Search over pressure for a chosen maximum zone-centre phonon frequency without LO shift of HgF2 (fluorite)

The aim was to find the pressure at which the maximum zone-centre phonon frequency without LO shift of HgF2 (fluorite) reached 250.8 cm⁻¹, within 2.0 cm⁻¹. Calculations with PBEsol in VASP 6.6.1 were used. Runs were possible only at 0, 2.5, 5 and 10 GPa.

At 0 GPa, the first run gave 239.0 cm⁻¹.

Since the opening run sat at the edge of the available settings and came out too low, only one direction was left to search. 2.5 GPa followed and returned 250.4 cm⁻¹.

As this lay within the tolerance, the search stopped here, having used two runs.